Calculations with PET-OMat-S in UPET are used to locate the biaxial strain in the (001) plane at which the volume per atom of AlInCdO4 (Imma) equals 12.49 Å³ to within 0.02 Å³. Runs are available only at -2.4, -1.2, 0, +1.2 and +2.4 %.

The first run, at −1.2 %, gives 12.44 Å³. The last result is too low. Given that stretching a crystal usually gives it more volume, the search continues with 0 %. The result there is 12.56 Å³. The search ends without a match. Results for −1.2 % and 0 %, adjacent settings, lie on either side of 12.49 Å³, both outside the tolerance. The nearest is −1.2 % at 12.44 Å³. Interpolating linearly gives about −0.7 %.